The question is which biaxial strain in its plane gives LiBiBr4 (single layer) a mean nearest-neighbour distance of 2.779 Å, to within 0.001 Å. I answered it with PBEsol calculations in VASP 6.6.1. Runs are only available at -0.5, 0, +0.5 and +1 %.

First run at +1 %, result 2.794 Å. So far the result is too high. Because stretching a crystal usually moves its atoms apart, the setting moves to +0.5 %, which gives 2.786 Å. A straight line through the last two runs reaches the target at about +0.06 %. The nearest available setting is 0 %, which gives 2.779 Å. That is within the tolerance, so the search stops here.